**Control of the strain normal to the plane of Al2In4SbAs5 (Cm) by biaxial strain in the (001) plane**

The aim was to find the biaxial strain in the (001) plane that brings the strain normal to the plane of Al2In4SbAs5 (Cm) to -1.7 %, within 0.2 %. The calculations used PET-OMat-S+D3(BJ) in UPET. The accessible settings are restricted to -1.5, -0.75, +0.75 and +1.5 %.

We started at +0.75 % and obtained -0.8 %. So far the result is too high. It is known that a crystal that is stretched in a plane usually gets thinner across it. The search therefore moves to +1.5 %. There the value is -1.6 %. This meets the tolerance. In total, the search required two runs.